The aim was to find the pressure at which the band gap of GaP (R-3m) reached 0.60 eV, within 0.01 eV. Each run was an LDA calculation in Quantum ESPRESSO. The settings open to the runs were limited to 0, 4, 8 and 12 GPa.

The search began at 0 GPa, which gave 0.66 eV.

Because the first run had already used an extreme setting and its value was too high, the search could only move in one direction. The next run used 4 GPa, which gave 0.60 eV.

This met the target within the tolerance. In all, two runs were made.